The aim was to find which of 12 crystals that contain tin has a minimum direct gap of 1.729 eV, within 0.070 eV. Candidates were calculated one after another using rVV10 in VASP.

Earlier calculations provide the formation energy for every candidate. These values are given in the following table.

```
candidate      structure  formation energy (eV/atom)
GeSnO2              P4mm                     -1.3438
MgGeSn2O4             Pm                     -1.6531
GeSnSb4Te8          R-3m                     -0.1470
Ge3SnTe2Se2           Pm                     -0.2114
Sn4TeS7             P3m1                     -0.1926
Ge2Sn2TeSe2S          Pm                     -0.3167
SnPbO2            Cmc2_1                     -1.3138
SnO               Pmn2_1                     -1.3879
GeSnS2            Pmc2_1                     -0.5123
SnBiSbS4             R3m                     -0.4662
GeSnO2                Cm                     -1.2608
Sn3Pb3Te3SeS2         Cm                     -0.4590
```

For crystals that contain tin, earlier results indicate that the minimum direct gap is mostly smaller where the formation energy is higher. The choice of candidates follows this trend. The first calculation, for GeSnSb4Te8, gave 0.185 eV. To raise the result, the next candidate needed a lower formation energy. GeSnO2 (P4mm), with -1.3438 eV/atom, gave 2.083 eV. A linear estimate from the last two results places the target near a formation energy of -1.1206 eV/atom. The closest remaining candidate is GeSnO2 (Cm) (-1.2608 eV/atom), which gave 1.773 eV. It is therefore the crystal that was looked for. The search required three runs.